## Poisson's ratio of Ge (diamond) as a function of share of Ge replaced by C

At which share of Ge replaced by C does Ge (diamond) attain a Poisson's ratio of 0.1783, within a tolerance of 0.0070? Calculations with PBEsol in VASP 6.6.1 are used to answer this. The set of admissible settings is restricted to 0, 37.5, 50, 87.5 and 100 %.

The search begins at 0 %, where the result is 0.2125. At the extreme setting used first, the computed value is too high. The remaining settings lie on a single side, and 37.5 % is taken next. It gives 0.2058. The change was in the correct direction but insufficient. Continuing to 50 % gives 0.1777. This value agrees with the target of 0.1783 within the tolerance, so no further run is required.